## Finding the biaxial strain in the (110) plane that gives Co9S8 (Fm-3m) a target in-plane stress

For Co9S8 (Fm-3m), the goal is an in-plane stress of 3.6 GPa within 0.4 GPa, and r2SCAN calculations in VASP are used to find the biaxial strain in the (110) plane that achieves it. Because the runs could be performed only at -1.5, -0.75, +0.75 and +1.5 %, the search for the wanted value is restricted to these settings.

We begin at +0.75 %, which yields 1.9 GPa. The value so far was too low. Because more stretching needs more tensile stress, the next run used +1.5 %, which gave 3.7 GPa. This lies within the tolerance, so the search ends here. Between the calculated points, a value of exactly 3.6 GPa would correspond to about +1.458 %.